Using PBE in the unnamed code, we look for the share of Nb replaced by Mo that brings the density of NbCo2 (cubic Laves) to 9.61 g/cm³, within 0.03 g/cm³. We're limited here, because the only settings available for a run are 0, 25, 50, 75 and 100 %.

First we try 0 %. That gives 9.20 g/cm³. An extreme setting was tried first, and its value is too low. The search therefore moves to the remaining side, starting with 50 %, which yields 9.45 g/cm³. From the last two runs, a straight line suggests about 82 %. So 75 % is next, being the nearest we have, and it comes out at 9.62 g/cm³. That is close enough, and with three runs made the search is finished.